## Finding a target minimum direct gap among crystals that contain nitrogen

This section looks for a minimum direct gap of 0.95 eV, within 0.10 eV, among 9 crystals that contain nitrogen. We compute the minimum direct gap of each candidate separately, with PBEsol in Quantum ESPRESSO 7.5.

For each candidate, the mean nearest-neighbour distance is known from earlier work. The table collects these results.

| candidate | structure | mean nearest-neighbour distance (Å) |
|---|---|---|
| GaAl3N4 | Cm | 1.897 |
| YSc2InN4 | P2/m | 2.272 |
| NaTaN2 | R-3m | 2.199 |
| Al3InP3N | Pmm2 | 2.240 |
| YGaN2 | I4_1/amd | 2.045 |
| InAlN2 | Pmc2_1 | 1.957 |
| Y2Sc5InN8 | C222 | 2.241 |
| BaCN2 | R-3m | 1.627 |
| Zr3Si3N8 | R3 | 1.808 |

In earlier results for crystals that contain nitrogen, the mean nearest-neighbour distance and the minimum direct gap mostly move in opposite directions. A larger mean nearest-neighbour distance thus points to a smaller minimum direct gap. This guides the choice.

The search begins with YSc2InN4, which gives a minimum direct gap of 0.71 eV. The value falls short of the target. A smaller mean nearest-neighbour distance is called for. Al3InP3N has 2.240 Å and gives 0.90 eV. This is the crystal that was looked for. The search took two runs.